# Finding the pressure at which SiC (wurtzite) reaches a given density

The task is to determine at which pressure the density of SiC (wurtzite) comes to 3.24 g/cm³ within 0.01 g/cm³. Each run is a PBEsol calculation in GPAW. The setting cannot be varied freely here, because results can be obtained at 0, 1.5, 3 and 6 GPa and at no other values.

At 0 GPa, the starting point, the result is 3.20 g/cm³. At this stage the value is too low. It is known that pressure raises the density, and so the setting 3 GPa should bring the value closer to the target. The run gives 3.24 g/cm³. That is close enough to 3.24 g/cm³ to meet the tolerance, and the search is therefore finished.